### Finding the strain along [0001] under uniaxial stress that gives Na3LiS4 (P-6m2) a chosen band gap

We want to know at which strain along [0001] under uniaxial stress the band gap of Na3LiS4 (P-6m2) comes to 2.84 eV, allowing a deviation of 0.01 eV. Calculations with G0W0@PBE in VASP 6.6.1 give the answer. The structures used here come from an earlier relaxation with PBEsol, not with the method of the present calculations. The set of allowed settings is limited to -3, -2, -1 and 0 %.

The search begins with a run at 0 %, which gives 2.79 eV. The first run used a setting at one end of the range, and its value came out too low. Only settings on one side remain, so the next run uses -2 %. It gives 2.90 eV.

A linear estimate from the last two runs puts the target near -0.9 %. The nearest setting we can use is -1 %. It gives 2.85 eV. With this result close enough to 2.84 eV, the search ends after three runs.